### Lattice parameter b of K2Sr8Si3S5 (Fmm2) as a function of pressure, and where it meets the target

Using SevenNet-l3i5 in SevenNet, I looked for the pressure that brings the lattice parameter b of K2Sr8Si3S5 (Fmm2) to 15.842 Å, to within 0.020 Å. Keep in mind that we can run it at 0, 0.5, 1 and 1.5 GPa, and at no other setting.

The first setting tried was 1.5 GPa, and it gave 15.550 Å. Up to now the value is too low. It is known that pressure usually shortens the lattice parameters. Following that, the search moves on to 0.5 GPa, where the result is 15.838 Å. That meets the target within the tolerance, so there was no need to go further. In all, the search used two runs.